Choice of strain along [111] under uniaxial stress for a target volume per atom in Ba2TaBiO6 (Fm-3m)

For Ba2TaBiO6 (Fm-3m) I look for the strain along [111] under uniaxial stress that brings the volume per atom to 15.98 Å³ within 0.01 Å³. The runs are r2SCAN calculations done in the unnamed plane-wave code. The available settings are limited to 0, +1, +2 and +3 %. No other settings can be run.

A first calculation at 0 % yields 15.93 Å³.

Because stretching a crystal usually gives it more volume, a value that is too low tells me which side to search. I choose +1 % and obtain 15.98 Å³.

This result lies close enough to 15.98 Å³, and the search ends after two runs.